## Matching a prescribed electron affinity within a set of films with (010) faces that contain phosphorus

Which of 13 films with (010) faces that contain phosphorus has an electron affinity of 3.969 eV, within 0.030 eV? I calculate the electron affinity candidate by candidate with r2SCAN in the unnamed plane-wave code. The table below lists the band gap of each candidate, taken from earlier calculations.

| candidate | crystal structure | film | band gap (eV) |
|---|---|---|---|
| In5AsP3N(010) | Imm2 | 8.2 Å | 0.58 |
| Al6As5P(010) | Cm | 18.1 Å | 1.35 |
| AlGa3P2N2(010) | Cm | 5.3 Å | 1.23 |
| AlGaIn2P4(010) | Cm | 8.1 Å | 1.67 |
| In5Sb2AsP2(010) | Cm | 6.5 Å | 0.67 |
| CdPbAsP(010) | Cc | 8.6 Å | 0.66 |
| Al5As2P3(010) | Imm2 | 9.8 Å | 1.37 |
| GaIn2AsP2(010) | Cc | 6.2 Å | 0.79 |
| HgP4(010) | P2_1/c | 13.0 Å | 0.66 |
| Ga3Sb2P(010) | Imm2 | 6.2 Å | 0.31 |
| AlGa3As2P2(010) | Cm | 7.9 Å | 1.45 |
| AlGa2AsP2(010) | – | 12 Å, As at the surface | 1.45 |
| AlGaInP3(010) | Imm2 | 4.0 Å | 2.06 |

In earlier results for films with (010) faces that contain phosphorus, the ones with a larger band gap have mostly shown a smaller electron affinity. This guides which candidate I try next.

1. My first calculation is for HgP4(010). It gives 4.403 eV.
2. With the result above the target, I go to a larger band gap and calculate AlGa2AsP2(010) (1.45 eV). It gives 4.189 eV.
3. The last value is too high. I continue with AlGaIn2P4(010), whose band gap of 1.67 eV is larger, and get 3.978 eV.

The result is close enough to 3.969 eV, so this crystal is my answer.